# Tuning the density of Ti (hcp) through the pressure

For Ti (hcp), we search for the pressure that gives a density of 4.879 g/cm³, within 0.020 g/cm³, using r2SCAN as implemented in the unnamed plane-wave code. We compute this quantity only at 0, 3, 6, 9 and 12 GPa.

The first run, at 9 GPa, gives 4.918 g/cm³.

So far the value is too high. The known trend that pressure raises the density points toward 6 GPa, and the run there produces 4.815 g/cm³. Between 6 GPa and 9 GPa, two adjacent settings, the result passes through the target of 4.879 g/cm³ without either run landing within the tolerance. The better of the two is 9 GPa, at 4.918 g/cm³. A linear estimate puts the crossing at roughly 7.9 GPa.